Sought: the biaxial strain in the (0001) plane at which the density of SnPbP2 (R3m) reaches 4.913 g/cm³, within 0.020 g/cm³. This is answered by calculations with r2SCAN+D3(BJ) in VASP. Calculations are possible at 0, +1.5, +3 and +4.5 % and at no other setting.

The first run is made at 0 %. Result: 5.218 g/cm³.

The value so far is too high. Since stretching a crystal usually lowers its density, +3 % was run next. It gave 5.000 g/cm³.

A straight line through the last two runs reaches the target at about +4.2 %. The nearest available setting, +4.5 %, gives 4.912 g/cm³.

With this, the target of 4.913 g/cm³ is matched within the tolerance. The search ends here.